Among 13 crystals of space group Cm, I searched for one whose band gap is 1.139 eV to within 0.200 eV. Each candidate was calculated separately with optB88-vdW in SIESTA 5.4.2. All structures used here had first been relaxed with PBEsol. The table below lists the mean atomic mass of each candidate, which was already known.

| candidate | mean atomic mass (u) |
|---|---|
| GaInSbP | 84.32 |
| Si7SnC8 | 25.71 |
| Si4Ge3SnC2 | 47.30 |
| Al2GaIn2P5 | 50.82 |
| CoIr2Ru | 136.11 |
| ScAl3N4 | 22.74 |
| Ga3In3SbAs2P3 | 76.51 |
| Al2Ga4SbAs5 | 69.10 |
| HfSi2GeSn2N8 | 46.91 |
| Sc2TiSiO7 | 25.26 |
| Ge2Bi2Te3Se2 | 122.66 |
| Co2RhIr | 103.25 |
| AlGa2SbAs2 | 73.01 |

For crystals of space group Cm, earlier results show that a higher mean atomic mass mostly goes with a smaller band gap, and I choose the next candidate on that basis.

My first calculation was for Ge2Bi2Te3Se2. It gave 0.252 eV. The result is below the target. Next came Co2RhIr, with a lower mean atomic mass of 103.25 u, which gave 0.000 eV. The result for Co2RhIr moved away from the target, against the rule of thumb, so mean atomic mass alone does not settle the matter. I continued the search. To bring the value up, I picked Ga3In3SbAs2P3, with a lower mean atomic mass (76.51 u), and got 0.000 eV. Since the value falls short of the target, I took Si4Ge3SnC2, whose mean atomic mass is lower at 47.30 u. The result was 0.000 eV. Since the value falls short of the target, I took ScAl3N4, whose mean atomic mass is lower at 22.74 u. The result was 3.881 eV. The two latest results, joined by a straight line, point to a mean atomic mass of roughly 40.09 u. I chose HfSi2GeSn2N8, whose mean atomic mass of 46.91 u is closest, and got 1.045 eV. That matches the target of 1.139 eV within the tolerance, so this is the crystal I was after.